Calculations with r2SCAN, run in VASP 6.6.1, were set up to find the biaxial strain in the (0001) plane at which the density of SiGe (P-3m1) reached 3.854 g/cm³, give or take 0.010 g/cm³. Only a fixed set of settings was available for the simulations: 0, +1, +2 and +3 %.

A first calculation at 0 % yielded 3.918 g/cm³. The value so far was too high. Since stretching a crystal usually lowers its density, the next run used +2 %, which gave 3.784 g/cm³. A linear estimate from the last two runs put the target near +1.0 %, so the run was made at +1 %, the closest setting available. It gave 3.850 g/cm³. With that, the target of 3.854 g/cm³ was met, and the search stopped.